We determine, with r2SCAN in VASP 6.6.1, the pressure at which CO2 (P6_222) attains a change in volume per atom of -4.22 % to within 0.20 %. The accessible settings are restricted to 3, 6, 9 and 12 GPa.

The run at 3 GPa returns -1.13 %. The opening run at an extreme setting came out too high, which leaves settings on one side only. At 9 GPa, the value is -3.23 %. A linear estimate from the last two runs points to about 11.8 GPa. We run the nearest setting, 12 GPa, and obtain -4.20 %. This is within tolerance of the target, and no further runs are needed.